The hunt through crystals that contain bismuth for a given formation energy

The goal is a crystal with a formation energy of -0.34 eV/atom, within 0.02 eV/atom, from a pool of 14 crystals that contain bismuth. Calculations with PET-MAD-S 1.6, run in UPET, check the candidates one by one. What is known in advance is the mean atomic mass of each candidate, given in the following table.

| candidate | mean atomic mass (u) |
|---|---|
| CsK3Ag2BiSb (Pm) | 99.6 |
| Ag2AuBi (F-43m) | 155.4 |
| HgGeBi2 (P3m1) | 172.8 |
| Al3BiAs2 (P3m1) | 73.3 |
| Ag6BiSb (P-6m2) | 122.2 |
| Al2BiAs (P3m1) | 84.5 |
| Ga2InBi3 (P3m1) | 146.9 |
| Cd3BiAs2P (P-6m2) | 103.9 |
| Ga4BiSb3 (P-43m) | 106.6 |
| Li2CuBi (Heusler) | 71.6 |
| Na3Bi (P6_3/mmc) | 69.5 |
| Zn6AlBi (R-3m) | 78.5 |
| Cu4BiP3S4 (Pm) | 57.0 |
| Cd2BiAsS6 (P-31c) | 70.1 |

Earlier results for crystals that contain bismuth show that those with a higher mean atomic mass mostly have a higher formation energy. This guides the choice of the next candidate.

1. Calculated first, Na3Bi yields a formation energy of -0.41 eV/atom.
2. The value falls short, which calls for a higher mean atomic mass. Next comes Al2BiAs, with 84.5 u, and it yields -0.22 eV/atom.
3. A straight line through the last two results puts the target at a mean atomic mass of about 75.0 u. Of the crystals left, Al3BiAs2 comes nearest, at 73.3 u, and gives -0.35 eV/atom.

That is close enough to the target to end the search, after three runs, with this crystal.